Our target is a minimum direct gap of 1.563 eV, within 0.200 eV, among 15 crystals that contain silicon. The minimum direct gap is calculated one crystal at a time with r2SCAN in VASP. Before these calculations, the crystal structures were relaxed with a different method, PBE.

The mean atomic mass is already known for every candidate, as listed below.

| candidate | structure | mean atomic mass (u) |
|---|---|---|
| Zr5SiN8 | I-4 | 43 |
| HfSiO4 | P-42_1m | 45 |
| MoSi2 | P6_222 | 51 |
| SiSn3O8 | P3m1 | 43 |
| ZrHf2SiO8 | Cmm2 | 50 |
| Si2GeCO8 | P3 | 22 |
| HfSi2O6 | C2 | 37 |
| Si5Ge3 | P3m1 | 45 |
| ZrHf2SiS8 | Cm | 61 |
| SnSiO4 | I4_1/amd | 35 |
| SiGe | Pm | 50 |
| ZrSiC2 | P3m1 | 36 |
| SiO2 | I-4 | 20 |
| CdSi2GeO7 | C2 | 32 |
| ZrHf2SiO8 | Cm | 50 |

We can use a trend from earlier results. For crystals that contain silicon, the minimum direct gap is mostly smaller where the mean atomic mass is higher.

Our first calculation, for SnSiO4, gives 2.663 eV.

Too high, so we move to a higher mean atomic mass and try Zr5SiN8 (43 u), which gives 1.905 eV.

Above the target, so we choose HfSiO4, whose mean atomic mass of 45 u is higher, and obtain 3.692 eV.

For HfSiO4, the value went the wrong way despite the rule of thumb. Clearly the mean atomic mass does not decide everything, and the search continues. Since the result is above the target, we pick ZrHf2SiS8, with a higher mean atomic mass of 61 u. Result: 1.457 eV.

That matches 1.563 eV within the tolerance, so this crystal is our answer.